At which pressure does the basal-plane Drude plasma energy of MoC (WC type) reach 4.504 eV, within 0.010 eV? This is answered with PBEsol calculations in the unnamed plane-wave code. Calculations can be carried out only at the following settings: 0, 5, 10, 15 and 20 GPa.

Starting at 10 GPa, the result is 4.559 eV. To find the direction, a second run is made at 15 GPa, because the first value is too high. The result is 4.609 eV. Drawing a straight line through the last two results points to about 4.5 GPa. At 5 GPa, the nearest setting available, the result is 4.508 eV. The search is complete, since this value is within the tolerance.